At which biaxial strain in the (100) plane does the strain normal to the plane of Ba3Ti2SnO9 (P4/mmm) reach -0.365 %, within 0.070 %? Calculations with r2SCAN+D3(BJ)-ATM in the unnamed code answer this. The settings available for runs are -1, -0.5, +0.5 and +1 %, and no others.

At -0.5 %, the first run yields 0.347 %.

The current value is too high. The next setting follows from physics, because a crystal that is stretched in a plane usually gets thinner across it. We choose +0.5 %. It yields -0.341 %.

This is within the tolerance of the target, -0.365 %. The search ends here, after two runs.